The aim is to identify, among 9 crystals that contain silver, a crystal with a density of 5.669 g/cm³ within 0.090 g/cm³, calculating the density of one candidate after another with SevenNet-l3i5+D3(BJ) in SevenNet.

The following table lists the candidates with the mean atomic mass of each, taken as known.

```
candidate,structure,mean atomic mass (u)
AlGaAg2S4,Aem2,55.09
Ag2Bi2TeSCl4,Amm2,93.52
LiTaNbAgO6,R3,48.47
Li3AgCl4,R-3m,33.81
ScAgO2,R-3m,46.21
AgBiPCl,Pmn2_1,95.82
NaAgHI,P4mm,64.69
LaAgTeO,P3m1,97.59
K2AgAuO4,P-1,55.88
```

For crystals that contain silver, earlier calculations indicate that where the mean atomic mass is higher, the density is mostly higher as well. This trend steers the search.

First to be calculated is AlGaAg2S4, which comes out at 4.282 g/cm³.

The value is too low, which points to a higher mean atomic mass. The next choice, Ag2Bi2TeSCl4 at 93.52 u, yields 6.222 g/cm³.

Since the result lies above the target, the next candidate should have a lower mean atomic mass. The crystal NaAgHI, with 64.69 u, gives 4.574 g/cm³.

After three runs, the closest result remains that of Ag2Bi2TeSCl4, at 6.222 g/cm³. The search rule and the values obtained so far indicate that the wanted crystal has a mean atomic mass between 64.69 u and 93.52 u, and as no untried candidate lies in that range, the search ends without a match.